This search asks which of 11 crystals of three elements reaches an elastic constant C11 of 28 GPa, within 7 GPa. The elastic constant C11 is computed for a single candidate at each step, with PET-OMAD-S in UPET 0.3.1.

From earlier calculations we already know the volume per atom of each candidate:

| candidate | structure | volume per atom (Å³) |
|---|---|---|
| CsIn4Se3 | P4/mmm | 33.088 |
| GaInAs2 | P-4m2 | 25.426 |
| PdPtTe2 | R3m | 22.173 |
| Mg6GaSb | P-6m2 | 21.404 |
| ZnSiAs2 | I-42d | 21.387 |
| Ti3GaC2 | P6_3/mmc | 12.221 |
| Cd5Se4S | R3m | 27.434 |
| BaLi4N2 | I4_1/amd | 14.613 |
| Sc5AlN6 | P31m | 12.611 |
| Ga4GeSn3 | I-42m | 21.520 |
| TaSi5Ge6 | P-4m2 | 21.777 |

We let earlier results for crystals of three elements guide the choice. In those, the ones with a larger volume per atom mostly have a lower elastic constant C11.

We start with BaLi4N2, whose elastic constant C11 comes out as 113 GPa. Since the result is above the target, we pick a crystal with a larger volume per atom, namely ZnSiAs2 (21.387 Å³). It gives 111 GPa. Too high. We move to Cd5Se4S, whose volume per atom is larger at 27.434 Å³, and get 77 GPa. With the result above the target, the next choice is CsIn4Se3, which has a larger volume per atom of 33.088 Å³. Its result is 30 GPa. That is a hit: CsIn4Se3 gives 30 GPa, close enough to 28 GPa, found after four runs.